The aim is a mean nearest-neighbour distance of 2.7350 Å for WMoTe4 (P-6m2), within 0.0020 Å, by changing the biaxial strain in the (0001) plane. Each setting was calculated with LDA, using SIESTA 5.4.2. One thing to be aware of is that the setting cannot be varied freely. Runs are possible at -3, -1.5, 0, +1.5 and +3 % and at no other values.

At 0 %, the starting point, the result is 2.7172 Å.

The current result is too low, and stretching a crystal usually moves its atoms apart. Putting those two together, the next setting to try was +1.5 %. It gave 2.7263 Å.

A straight line through the last two runs reaches the target at about +2.9 %. The nearest setting available is +3 %, which gives 2.7364 Å.

Since this is within the tolerance, the search is finished, with three runs in total.